The 14 crystals that contain nickel are searched for a longitudinal speed of sound of 4.81 km/s, within 0.10 km/s, by calculating one candidate at a time with HSE06 in the unnamed plane-wave code.

The mean atomic mass of each candidate is already known:

```
candidate       structure  mean atomic mass (u)
ZrNiGe2            P4/nmm                 73.79
NiCuPdSn             Pmmm                 86.84
NiPt2Sn            P4/mmm                141.89
Sr2NiCuAs2          P-6m2                 74.55
AlNiCuIr             Pmmm                 85.36
NiAu2Sn            P4/mmm                142.84
Sr2NiCuSb2          P-6m2                 90.17
NiGe2            fluorite                 67.98
Al8CoNi3            Pm-3m                 37.57
Ni2Mo                Immm                 71.11
NbNi2Rh            P4/mmm                 78.30
TiNiGe       half-Heusler                 59.73
Al4Ni3Rh           P4/mmm                 48.36
Zr3Al3NiCu2         P-62m                 60.04
```

The choice is guided by earlier results for crystals that contain nickel: where the mean atomic mass is higher, the longitudinal speed of sound is mostly lower.

Al8CoNi3 comes first and gives 6.68 km/s.

Too high, hence a higher mean atomic mass. Sr2NiCuSb2, at 90.17 u, gives 4.01 km/s.

By a straight line through the last two results, the target lies at a mean atomic mass of about 74.41 u. Sr2NiCuAs2 (74.55 u) is nearest and yields 4.54 km/s.

A linear estimate from the last two results places the target near a mean atomic mass of 66.59 u. The closest remaining candidate is NiGe2, at 67.98 u, giving 4.78 km/s.

With the result inside the tolerance of the target, this crystal is the one sought. The search took four runs.